Finding the biaxial strain in the (11-20) plane at which Mg3Zn5SeS7 (P3m1) reaches a target strain normal to the plane

We want a strain normal to the plane of -0.76 % for Mg3Zn5SeS7 (P3m1), within 0.20 %. The setting to change is the biaxial strain in the (11-20) plane. All runs are PBEsol calculations in VASP. The available settings are -2, -1, +1 and +2 %. Runs at any other setting are not possible.

At +2 %, the first run gives -1.68 %.

From physics we know that a crystal that is stretched in a plane usually gets thinner across it. The current value is too low, so we move to +1 %. The result is -0.88 %.

This is close enough to -0.76 %. The search ends after two runs.